The question here is at which strain along [1-100] under uniaxial stress the mean nearest-neighbour distance of ZnS (P6_3mc) reaches 2.315 Å, within 0.001 Å. We answer it with calculations using PET-MAD-S 1.6 in UPET 0.3.1. Calculations are available only at the following settings: -3, -2, -1 and 0 %.

Starting at 0 %, we obtain 2.334 Å.

At this point the result is too high. It is known that stretching a crystal usually moves its atoms apart. The search therefore continues with -2 %, and the value becomes 2.321 Å.

A linear estimate from the last two runs puts the target near -2.9 %. We use the closest available setting, -3 %, and get 2.316 Å.

The result lies within the tolerance, and no further runs are needed.